Using VASP with PBE, 13 crystals that contain palladium are screened one at a time for a volume per atom of 14.22 Å³, within 0.50 Å³. Listed below is the mean atomic mass of each candidate, known in advance.

```
candidate,mean atomic mass (u)
Zr8CdCoPd2 (P4/mmm),92.83
FeCo3Ni3Pd (P4mm),64.39
Cs2PdBiAs (Amm2),131.23
Li2Ni3Pd3 (Pbam),63.65
Co2Pd3As (C2/m),85.34
YPd3I2N2 (Cc),86.25
FeCoPdB (I-4),58.00
InPd4Ge (P-6m2),102.19
NiPdSiGe (Pmc2_1),66.46
Ti2Ni3Pd3 (P6_3/mmc),73.88
Pd3PtGe4 (Pm),100.61
Pd4Te5S3 (R3),96.66
Sm2Co2Pd (Pmc2_1),105.00
```

Guided by earlier results for crystals that contain palladium, where a higher mean atomic mass mostly came with a larger volume per atom, the search picks candidates accordingly.

1. Run 1: Cs2PdBiAs, with 39.71 Å³.
2. The value is above target. A lower mean atomic mass should help, so Li2Ni3Pd3 (mean atomic mass 63.65 u) was run next and gives 12.66 Å³.
3. The next choice follows a straight line through the last two results, which reaches the target at a mean atomic mass near 67.55 u. Nearest remaining is NiPdSiGe (66.46 u), with 14.42 Å³.

That matches the target of 14.22 Å³, and the search ends after three runs.